Films with (110) faces: search for a given ionisation energy

Among 12 films with (110) faces, we looked for an ionisation energy of 7.58 eV to within 0.20 eV, calculating one candidate at a time with PBEsol in VASP. The table below lists the band gap of each candidate, taken from earlier calculations.

```
candidate,crystal structure,film,band gap (eV)
KNaCl2(110),–,"9 Å, Na at the surface",4.1
In2Se3(110),Imm2,11.6 Å,1.2
ZnO(110),zinc blende,6.5 Å,1.3
Li3Al3Cl2F10(110),–,"9 Å, Cl at the surface",5.3
HfSiO4(110),F-43m,11.7 Å,0.9
Sc3Al2N5(110),I4/mmm,4.3 Å,1.2
HfSi2C3(110),Cmc2_1,5.0 Å,1.1
CaSO4(110),F-43m,9.0 Å,4.2
Cd2Ge2BiAs3(110),–,"8 Å, Bi at the surface",0.3
Li2S(110),antifluorite,16.0 Å,3.4
HgTe(110),zinc blende,14.0 Å,0.3
CdGeAs2(110),I-42d,6.3 Å,0.3
```

Among films with (110) faces, a larger band gap had mostly gone with a higher ionisation energy in earlier results, and we chose candidates accordingly.

We started with HgTe(110), which gave 4.83 eV. Too low. The next candidate, KNaCl2(110), had a larger band gap of 4.1 eV and came out at 6.31 eV. The value was below the target. We moved to a larger band gap and took Li3Al3Cl2F10(110) (5.3 eV), which gave 8.15 eV. Too high. The next candidate, CaSO4(110), had a smaller band gap of 4.2 eV and came out at 6.65 eV. After four runs, the search was stopped. The earlier results and the search rule pointed to a band gap between 4.2 eV and 5.3 eV for a target of 7.58 eV. No untried candidate lay in that interval, and the nearest value found was 8.15 eV, for Li3Al3Cl2F10(110).